The question was which of 14 crystals of four elements had a band gap of 1.07 eV, within 0.10 eV. The band gap was calculated with PBEsol in VASP 6.6.1, one candidate at a time.

Before the search, the mean atomic mass of every candidate was available. These values are listed in the table that follows.

```
candidate,structure,mean atomic mass (u)
BaCuSnO4,I4mm,54.8
Mg2HfSnO6,P4/mmm,44.2
TaAlSn2O6,P4/mmm,54.1
ScAl2B5N8,Cm,16.6
MnFe2Ni8Pt,Pmm2,69.3
NiAg11Sn3Sb,Pm,107.7
CdGePbS4,I-4,74.4
HfSi2GeO8,I-4,36.3
HfTiGe2O8,P-1,41.6
LaFeAsO,P4/nmm,71.4
Sr2NbInO6,Fm-3m,47.9
MnInNiAu,P4/nmm,106.4
ZrSi3Ge2N8,Cc,30.9
Ti5AlSiC3,R3m,33.0
```

In choosing among the candidates, use was made of earlier results for crystals of four elements: those with a higher mean atomic mass had mostly shown a smaller band gap. Starting with HfSi2GeO8, the calculation gave 2.44 eV. Since the result was too high, the search moved to MnFe2Ni8Pt, a crystal with a higher mean atomic mass of 69.3 u. Its value was 0.00 eV. A linear estimate from the last two results placed the target near a mean atomic mass of 54.8 u. The closest remaining candidate was BaCuSnO4, with 54.8 u, which gave 0.00 eV. Since the result was too low, the search moved to HfTiGe2O8, a crystal with a lower mean atomic mass of 41.6 u. Its value was 1.74 eV. A straight line through the last two results put the target at a mean atomic mass of about 46.7 u. Of the candidates left, Sr2NbInO6 came nearest, at 47.9 u, and it gave 3.71 eV. The calculation for Sr2NbInO6 went against the rule of thumb and led away from the target. Evidently more than the mean atomic mass mattered. The search went on. Since the result was too high, the search moved to TaAlSn2O6, a crystal with a higher mean atomic mass of 54.1 u. Its value was 1.06 eV. It was thus the crystal that had been looked for, with a result matching the target of 1.07 eV.